In this exercise, the maximum zone-centre phonon frequency without LO shift of 8 crystals of four elements is calculated one at a time with PBE in VASP 6.6.1 until one comes within 20 cm⁻¹ of 232 cm⁻¹. For every candidate, the mean atomic mass is already available:

```
candidate,mean atomic mass (u)
MgZn2SeS2 (I-4m2),50
ZrHfTiO6 (P3m1),46
Al3In2SbAs4 (R3m),73
Al3Ga2Sb4As (Imm2),78
ScTaAl2O7 (Cmmm),36
Cd2PbSe2S (P-3m1),104
LuYAl2O6 (I-42m),41
TiPbSO2 (P4mm),64
```

For crystals of four elements, the mean atomic mass and the maximum zone-centre phonon frequency without LO shift mostly move in opposite directions in earlier results, with a higher mean atomic mass going with a lower maximum zone-centre phonon frequency without LO shift. The choice below follows this. As a first candidate, ZrHfTiO6 gives 608 cm⁻¹. That is too high, so the next candidate should have a higher mean atomic mass: Al3In2SbAs4, with 73 u. It gives 359 cm⁻¹. Too high. A higher mean atomic mass is needed, so Al3Ga2Sb4As (78 u) is next, giving 333 cm⁻¹. Next, a linear estimate from the last two results gives a mean atomic mass of about 97 u, so Cd2PbSe2S (104 u) is calculated. It gives 201 cm⁻¹. After four runs, the search stops without a match. The results so far and the rule behind the search say that the wanted crystal should have a mean atomic mass between 78 u and 104 u. None of the untried candidates falls in that range. The closest result was that of Cd2PbSe2S, with 201 cm⁻¹.